**Search among crystals of space group Pmc2_1 that contain silicon for a given formation energy**

Target: a formation energy of -0.269 eV/atom within 0.010 eV/atom. Candidates: 10 crystals of space group Pmc2_1 that contain silicon. Calculations: PBE, the unnamed code, one at a time. Volume per atom of the candidates, from earlier calculations:

```
candidate  volume per atom (Å³)
HfNbSi2                   16.32
HfWSi2                    15.71
TaPt2Si                   15.96
PdPtSi2                   15.22
NbWSi2                    14.98
Pt2SiGe                   16.16
Pd2SiGe                   15.83
ZrHfSi2                   17.46
NiPtSiGe                  14.49
Pt2SiSn                   18.14
```

The choice is guided by earlier results for crystals of space group Pmc2_1 that contain silicon, in which those with a larger volume per atom mostly have a lower formation energy. First, Pt2SiGe. Result: -0.552 eV/atom. Since the last result is too low, the next candidate has a smaller volume per atom: NbWSi2, at 14.98 Å³, giving -0.270 eV/atom. This crystal is the one sought, and the search ends.